### Matching a target in-plane stress of InTe2 (P-3m1) through adjustment of the biaxial strain in the (001) plane

The question considered here is which biaxial strain in the (001) plane brings the in-plane stress of InTe2 (P-3m1) to 0.886 GPa, to within 0.100 GPa. It is answered by calculations in VASP with PBE. Runs were possible at -2, -1, +1 and +2 % only, and the discussion below is confined to these settings.

As a starting point, the calculation at +1 % gives 0.566 GPa.

At +2 %, the calculation gives 1.101 GPa. This setting was selected because the preceding value was too low and because more stretching needs more tensile stress.

Although the target of 0.886 GPa falls between the results obtained for +1 % and +2 %, which are neighbouring settings, neither result lies within the tolerance. Of the two, +2 % comes closest, giving 1.101 GPa. A straight line drawn between the two results would meet the target at roughly +1.6 %.